**TiC (rock salt): search over pressure for a target volume per atom**

I am searching for the pressure that brings the volume per atom of TiC (rock salt) to 9.911 Å³, within 0.010 Å³. Each run is a MACE-MPA-0 calculation in MACE 0.3.16. My runs have to be done at one of 0, 2.5, 5 and 7.5 GPa.

I started at 0 GPa and got 10.165 Å³. Result is too high. From physics, pressure lowers the volume per atom. Next I ran 2.5 GPa, and it gave 10.075 Å³. A straight line through the last two runs reaches the target at about 7.1 GPa. The nearest setting available is 7.5 GPa, which gives 9.907 Å³. This is within tolerance, so the search ends after three runs.